### Volume per atom of FeCu2WSb2 (P4mm) as a function of strain along [110] under uniaxial stress

Goal: the strain along [110] under uniaxial stress where FeCu2WSb2 (P4mm)'s volume per atom comes to 16.77 Å³, within 0.02 Å³. Calculations are done with PET-OMat-S in UPET 0.3.1. We can run the calculation at 0, +1.5, +3 and +4.5 % only.

We begin at 0 % and get 16.49 Å³. The current value is too low. Physics tells us that stretching a crystal usually gives it more volume. This points to +1.5 %, which gives 16.64 Å³. A straight line through the last two runs reaches the target at about +2.8 %. The nearest available setting is +3 %. It gives 16.76 Å³. That is close enough. The search took three runs.